At which biaxial strain in the (11-20) plane does the net spin moment per atom of Mn2SeS (R-3m) come to 2.15 μB, within 0.01 μB? Calculations with PBEsol in the unnamed code answer this. Runs can only be set up at the following settings: 0, +1.2, +2.4 and +3.6 %.

The search begins at 0 %, which gives 2.07 μB. Since the starting setting was an extreme one and its result came out too low, the search can only move in one direction. Trying +2.4 % gives 2.13 μB. Taking a straight line through the last two points, the target falls at about +3.2 %. Running at the nearest setting, +3.6 %, gives 2.16 μB. Since this is within the tolerance, no further runs are needed. In total the search took three runs.

To summarise, the next table shows all of these runs in the order they were performed.

```
strain (%)  net moment per atom (μB)
0                               2.07
2.4                             2.13
3.6                             2.16
```